For TiO2 (I4_1/amd), the electron affinity should reach 4.817 eV, give or take 0.010 eV. The setting varied is the thickness of a film with (001) faces, and each run uses PBEsol in GPAW 26.7.0. Runs are available only at the following settings: 4.8, 7.2, 9.6 and 12 Å.

A first run at 9.6 Å yields 4.782 eV. The value is below the target, and a single run cannot tell the direction. A second run at 7.2 Å gives 4.699 eV.

The step went in the wrong direction, so the search turns around to 12 Å, which gives 4.812 eV. This result is close enough to the target of 4.817 eV, and the search stops after three runs.